## Searching among crystals that contain magnesium for a target band gap

We search among 12 crystals that contain magnesium for a crystal with a band gap of 2.57 eV, within 0.20 eV. We calculate the band gap for one candidate at a time with PBE in CP2K 2026.2.

For each candidate, the mean nearest-neighbour distance is known from earlier calculations, as the following table shows.

| candidate | mean nearest-neighbour distance (Å) |
|---|---|
| MgAlSi4 (P2/m) | 2.517 |
| MgCdCo4O8 (F-43m) | 1.957 |
| MgSiO3 (C2/c) | 1.713 |
| BaMgF4 (P4/mmm) | 2.390 |
| SrMgFeH6 (F-43m) | 1.796 |
| Mg2TeS (R-3m) | 2.791 |
| MgCu3 (Cmmm) | 2.633 |
| KLaMgWO6 (F-43m) | 2.113 |
| KMgP (P4/nmm) | 2.930 |
| Mg4SiGeO8 (C2/m) | 1.891 |
| MgAl2S4 (spinel) | 2.442 |
| Sr3MgPtO6 (R-3c) | 2.195 |

The choice of candidates follows a trend seen in earlier results for crystals that contain magnesium. In these, a larger mean nearest-neighbour distance usually comes with a smaller band gap. The search begins with MgCu3, which yields 0.00 eV. To bring the value up, we move to KLaMgWO6, which has a smaller mean nearest-neighbour distance (2.113 Å). Its result is 2.78 eV. A linear estimate from the last two results places the target near a mean nearest-neighbour distance of 2.152 Å. The nearest remaining candidate, Sr3MgPtO6 with 2.195 Å, yields 2.63 eV. With this result inside the tolerance, the search identifies this crystal and concludes after three runs.